We have 15 crystals of three elements to choose from. We want one with a band gap of 3.7 eV, give or take 0.2 eV. Each candidate is calculated in turn with PBE in Quantum ESPRESSO. First, the formation energy of every candidate. Earlier calculations give these values:

```
candidate  structure  formation energy (eV/atom)
Ni2CuIr         Pmmm                      0.0471
LuIn3O6           R3                     -2.0314
Al3SbP2           Cc                     -0.4419
RbLiH2        P4/mmm                      0.0051
ReMoB2        I4_1md                     -0.2900
LaAl3Au         I4mm                     -0.6698
YScCu2       Heusler                     -0.2491
BiClO         P4/nmm                     -1.2402
Al3GaSb4        P3m1                     -0.1610
Pt2SiGe       P2_1/m                     -0.5686
FeBO3           R-3c                     -1.8069
K2AgAs          Cmcm                     -0.4071
HfTiO4        P4/mmm                     -3.0387
La5YO9          P3m1                     -3.4085
ZrSiO4          F222                     -2.9455
```

Earlier results for crystals of three elements show that those with a higher formation energy mostly have a smaller band gap. We use this to guide the choice.

Our first calculation is for RbLiH2. It gives 1.9 eV. That is too low. So next we pick a crystal with a lower formation energy: BiClO, at -1.2402 eV/atom. It gives 2.6 eV. The linear estimate from the last two results is a formation energy of about -3.1971 eV/atom. HfTiO4, at -3.0387 eV/atom, is the nearest one left. Its result is 1.4 eV. This is further from the target than before, even though HfTiO4 was chosen by the rule of thumb. Clearly the formation energy is not the only thing that matters. We keep going. We are below the target. So we look for a lower formation energy. La5YO9, at -3.4085 eV/atom, gives 3.8 eV. The search is over after four runs: this crystal is the one we were looking for.